### The band gap of ZnBe5Cd3Hg3S12 (P31m) as a function of biaxial strain in the (0001) plane

For ZnBe5Cd3Hg3S12 (P31m), we seek the biaxial strain in the (0001) plane that brings the band gap to 0.75 eV, allowing a deviation of 0.02 eV. The values come from VASP calculations with PBE. Calculations are available at -4.5, -3, -1.5 and 0 % and at no other settings.

We begin at -4.5 %, where the calculation yields 0.39 eV. Too low a value from the first run, made at the end of the available range, leaves only one direction open. The next run therefore uses -3 % and gives 0.57 eV. According to a straight line through the two most recent results, the target lies at about -1.5 %. Since the nearest setting available is -1.5 %, the next run is made there and gives 0.71 eV. Still short of the target after a step in the correct direction, the search continues at 0 %, which gives 0.81 eV. For the target of 0.75 eV, the search ends without a match. The adjacent settings -1.5 % and 0 % fall on either side of it, neither within the tolerance. Closest is -1.5 %, at 0.71 eV, and a straight line between the two results meets the target near -0.9 %.